Which of 9 crystals that contain cadmium has an elastic constant C13 of 18.7 GPa, within 0.9 GPa? The elastic constant C13 is calculated with PBEsol in GPAW, one candidate at a time.

Each candidate's mean nearest-neighbour distance is already known from past calculations. The table gathers them in one place.

| candidate | mean nearest-neighbour distance (Å) |
|---|---|
| MgCd2HgSe4 (I-42m) | 2.60 |
| KCdP (P4/nmm) | 2.91 |
| MgCd2Te2Se (P3m1) | 2.71 |
| ZnCdSe2 (P-4m2) | 2.50 |
| CdPbSe2 (P4/mmm) | 2.93 |
| CdSnAs2 (I-42d) | 2.62 |
| AlCdPS (R3m) | 2.37 |
| Cd2TeS (P-4m2) | 2.61 |
| Cd3Hg3Se5S (P3m1) | 2.62 |

The choice of candidates draws on a trend seen in crystals that contain cadmium. There, a larger mean nearest-neighbour distance mostly goes with a lower elastic constant C13.

The first calculation is for MgCd2Te2Se. It yields 28.5 GPa.

That is too high, so the next candidate should have a larger mean nearest-neighbour distance. The choice is KCdP, whose mean nearest-neighbour distance is 2.91 Å. It gives 18.3 GPa.

That makes this crystal the answer. It took two runs to find it.